I looked for the strain along the line at right angles to a shortest lattice vector under uniaxial stress that brings the minimum direct gap of ZrS2 (single layer) to 2.685 eV, within 0.020 eV, using HSE06@PBE in GPAW. For the geometries, I used structures that had already been relaxed with PBEsol, a different method. Only 0, +1.2, +2.4 and +4.8 % are available as settings for the runs, so intermediate values can't be checked directly.

At +4.8 %, the first calculation comes out at 2.517 eV. That first value was too low, and because it came from the setting at the edge of the range, there's just one direction left to try. +1.2 % came next and gave 2.781 eV.

Drawing a straight line through the last two results puts the target at roughly +2.5 %. The closest available setting, +2.4 %, gives 2.691 eV. That's within the tolerance, so the search is done.